Crystals that contain indium screened for a target elastic constant C12

This memo describes a search among 12 crystals that contain indium for a crystal whose elastic constant C12 is 70.52 GPa, within 5.00 GPa. Each candidate is calculated in turn with MACE-MPA-0+D3(BJ) in MACE 0.3.16.

The table below lists the volume per atom of every candidate, taken from earlier calculations.

| candidate | volume per atom (Å³) |
|---|---|
| GaIn3As2P2 (P-4m2) | 25.73 |
| GaInSb2 (P3m1) | 31.67 |
| CuInS2 (R-3m) | 22.42 |
| Sc2AlInO6 (R3) | 11.13 |
| Y2ScInN4 (R3m) | 13.20 |
| Sc2GaInO6 (R-3) | 12.22 |
| Sc4Al2GaInO12 (R3) | 10.70 |
| Al5InP6 (P3m1) | 21.08 |
| Ga3In5S8 (P3m1) | 25.10 |
| Ga3In5Te8 (P3m1) | 32.82 |
| In4SbAsP2 (P-42m) | 28.64 |
| Ga3In5Se8 (P3m1) | 28.06 |

The selection is guided by a trend seen in earlier results for crystals that contain indium: a larger volume per atom mostly comes with a lower elastic constant C12.

The first candidate is Ga3In5Te8, and its elastic constant C12 comes out at 21.14 GPa. Since the value is too low, the next choice is Ga3In5S8, with a smaller volume per atom of 25.10 Å³. The result is 25.15 GPa. The result is below the target. We therefore move to a crystal with a smaller volume per atom, namely Y2ScInN4 (13.20 Å³), which gives 105.37 GPa. This is too high, so the next candidate has a larger volume per atom: Al5InP6, whose volume per atom is 21.08 Å³. It gives 72.35 GPa. The result lies within the tolerance, which makes this the crystal the search set out to find.